At which biaxial strain in the (001) plane does the density of states near the Fermi level of CaMnFeP2 (I-4m2) come to 0.820 states/eV per atom, within 0.004 states/eV per atom? Calculations with WC in SIESTA 5.4.2 answer this. Only the settings -2, -1, 0, +1 and +2 % can be run.

The search starts at 0 %, which gives 0.875 states/eV per atom. This is above the target. One run does not show which direction to go, so a second run is made at -2 %. It gives 0.907 states/eV per atom.

Wrong direction. Next: +2 %, on the opposite side. Result: 0.819 states/eV per atom. The result meets the target of 0.820 states/eV per atom within tolerance. The search ends after three runs. Interpolating between the runs places the exact value of 0.820 states/eV per atom near +1.96 %.